I looked for a crystal among 12 crystals that contain scandium with a mean nearest-neighbour distance of 2.22 Å, give or take 0.03 Å. Each candidate was calculated in turn with SevenNet-l3i5 in SevenNet 0.13.0.

Known mean atomic mass of the candidates:

```
candidate           structure  mean atomic mass (u)
Sc2ZnAl                P4/mmm                    46
ScTaPb2S6               Fm-3m                    83
ScAlGaInSe6                R3                    73
La3ScO6                  Amm2                    56
ScAl3O6                    Pm                    22
Sc2Ga2SbN5              I-4m2                    42
YSc4AlIn2N8                Pm                    40
YSc4GaN6                 P2/m                    35
Sc2CdSnO6               P-6m2                    42
ScAlO3       cubic perovskite                    24
Sc2AlGaO6                  R3                    28
ScAuGe                 P6_3mc                   105
```

For crystals that contain scandium, earlier results point to a pattern: a higher mean atomic mass usually comes with a larger mean nearest-neighbour distance. That is what I went by here. The first candidate is Sc2ZnAl, and its mean nearest-neighbour distance comes out as 2.89 Å. To bring the value down I chose ScAl3O6, with a lower mean atomic mass (22 u). It gives 1.76 Å. Drawing a straight line through the last two results points to a mean atomic mass near 32 u. I ran YSc4GaN6, with 35 u, and got 2.24 Å. That matches the target of 2.22 Å within the tolerance, so this crystal is the one, found after three runs.